Data on Bi2SeO2 (I4/mmm): biaxial strain in the (100) plane and the resulting density

This section records a search for the biaxial strain in the (100) plane that brings the density of Bi2SeO2 (I4/mmm) to 9.422 g/cm³, with a tolerance of 0.020 g/cm³. All runs use HSE06 in the unnamed code. Calculations are available only at the following settings: 0, +1, +2 and +3 %.

Starting at 0 %, the result is 9.552 g/cm³. As the result to date is too high, and because stretching a crystal usually lowers its density, the search moves to +1 %. This gives 9.429 g/cm³. The result agrees with the target of 9.422 g/cm³ within the tolerance, so the search stops here.